Target: a density of 8.03 g/cm³ ± 0.02 g/cm³ for ZnCdW2O8 (P2), by adjusting the biaxial strain in the (100) plane. Calculations: PBEsol, VASP 6.6.1. Settings available for runs: -1.5, 0, +1.5 and +3 %. Intermediate values are not covered.

Starting at +3 %, the result is 7.68 g/cm³. The value so far is too low. Since stretching a crystal usually lowers its density, the next setting is +1.5 %, which gives 7.80 g/cm³. From a linear estimate the target lies at about −1.4 %. Running at the nearest setting, −1.5 %, yields 8.02 g/cm³. This is within the tolerance, so the search ends.

All runs from this page are collected below in the order they were carried out.

| strain (%) | density (g/cm³) |
|---|---|
| 3 | 7.68 |
| 1.5 | 7.80 |
| −1.5 | 8.02 |